Using r2SCAN in the unnamed code, we calculate the maximum atomic spin moment of 9 films with (110) faces one by one until one reaches 0.9 μB within 0.1 μB. Relaxation of the structures was done earlier, with PBEsol. The density of states near the Fermi level of each candidate is known from earlier calculations:

\begin{tabular}{lrrr}
\hline
candidate & crystal structure & film & DOS within 0.2 eV of the Fermi level (states/eV per atom) \\
\hline
Fe2CoNi2(110) & I4/mmm & 7.0 Å & 0.95 \\
CoNiPd2(110) & Pmm2 & 10.6 Å & 0.90 \\
TiVGe4(110) & F222 & 8.5 Å & 0.46 \\
NdB6(110) & Pm-3m & 5.8 Å & 0.39 \\
CoNiPtRu(110) & P4mm & 7.4 Å & 1.14 \\
MnAlGaCo(110) & – & 8 Å, Ga at the surface & 0.46 \\
Ni(110) & fcc & 18.4 Å & 1.20 \\
MnFeCo2Ni2Pt2(110) & – & 8 Å, Fe at the surface & 0.72 \\
Ni3Pd(110) & – & 8 Å, Pd at the surface & 1.09 \\
\hline
\end{tabular}

Among films with (110) faces, a higher density of states near the Fermi level has mostly gone with a smaller maximum atomic spin moment in earlier results, and the choice follows this. The first candidate is CoNiPtRu(110), with a maximum atomic spin moment of 2.1 μB. This is too high, so next is a crystal with a higher density of states near the Fermi level: Ni(110), with 1.20 states/eV per atom. It gives 0.9 μB. That matches the target of 0.9 μB, so this crystal is the one sought. The search ends after two runs.